For SiGe2SnO8 (P-1), I'm looking for the biaxial strain in the (001) plane that gives a density of 5.99 g/cm³ ± 0.01 g/cm³, using r2SCAN in GPAW. The settings we could run are -0.5, 0, +0.5 and +1 %. Nothing in between was computed.

At 0 % the result is 6.07 g/cm³. Stretching a crystal usually lowers its density. Given that the value is too high, +0.5 % is the sensible next setting, and it gives 6.03 g/cm³. A linear estimate gives about +1.00 %. The closest available setting is +1 %, with 5.99 g/cm³. With 5.99 g/cm³ at +1 %, the target is met. The search took three runs in all.

A summary of each run follows, listed in the order it was done.

| strain (%) | density (g/cm³) |
|---|---|
| 0 | 6.07 |
| 0.5 | 6.03 |
| 1 | 5.99 |